Calculations with SevenNet-0+D3(BJ) in SevenNet were used to find the biaxial strain in the (001) plane that brought the volume per atom of BN (zinc blende) to 5.53 Å³, within 0.02 Å³. Only the settings -4.5, -3, -1.5 and 0 % were available for runs.

The series began at 0 %, with a result of 5.84 Å³.

Since the value was too high and stretching a crystal usually gives it more volume, the setting was moved to -1.5 %. That run gave 5.74 Å³.

The last two results, joined by a straight line, put the target near -4.7 %. The next run was at -4.5 %, the closest available, and gave 5.53 Å³.

The search ended here, since the result was inside the tolerance. Total: three runs.